The question addressed here is at which pressure the minimum direct gap of SiSn (wurtzite) reaches 0.447 eV, within 0.007 eV. It is answered by LDA calculations in CP2K. The available runs are restricted to 0, 1, 2 and 4 GPa, and no intermediate settings can be computed.

Starting at 1 GPa, the calculation returns 0.348 eV. As the result is too low and its dependence on the setting is not yet known, a second run follows at 2 GPa, which yields 0.383 eV. Linear estimation from the last two results places the target near 3.8 GPa. The closest setting available is 4 GPa, where the value is 0.450 eV. The result is within the tolerance, so the search is complete after three runs.